## Tuning the band gap of AlSb (zinc blende) through the thickness of a film with (110) faces

The aim is to find the thickness of a film with (110) faces at which the band gap of AlSb (zinc blende) reaches 0.46 eV within 0.01 eV. Each run uses PBEsol in Quantum ESPRESSO 7.5. Only the settings 6.5, 10.9, 15.2 and 19.6 Å are available for calculation.

A first calculation at 10.9 Å gives 0.43 eV. The value lies too low. To find which way to go, the next run is at 19.6 Å, and it gives 0.56 eV. The results at 10.9 Å and 19.6 Å bracket the target. A run at 15.2 Å, between them, gives 0.46 eV. The target is met within the tolerance. The search ends with this run.